To find the thickness of a film with (11-20) faces that brings the mean nearest-neighbour distance of GaAlAs2 (P3m1) to 2.4627 Å (tolerance 0.0020 Å), we ran a series of SevenNet-l3i5 calculations in SevenNet. Only the settings 4, 8, 12 and 16 Å are accessible in the present set of runs.

Starting from 8 Å, we obtain 2.4471 Å.

A second run at 16 Å, made because the first value was too low and the direction not yet known, yields 2.4634 Å. Since this result is within the tolerance, no further runs were needed. In total, the search took two runs.